### Progress report: biaxial strain in the (001) plane and the density of Al4CoRh2Ru (P4mm)

My target is a density of 7.57 g/cm³ for Al4CoRh2Ru (P4mm), with a tolerance of 0.01 g/cm³. I vary the biaxial strain in the (001) plane and calculate each setting with MACE-MPA-0 in MACE. Runs are possible only at -2.25, -1.5, -0.75 and 0 %, so the answer has to come from these settings.

I started at 0 %, which gives 7.50 g/cm³.

The value so far was too low. Since stretching a crystal usually lowers its density, I moved to -1.5 %, on the side this points to, and obtained 7.64 g/cm³.

From a straight line through the two most recent points, the target should be near -0.75 %. Running at -0.75 %, the closest available setting, gives 7.57 g/cm³.

This meets the target: at -0.75 % the result is 7.57 g/cm³, after three runs in total.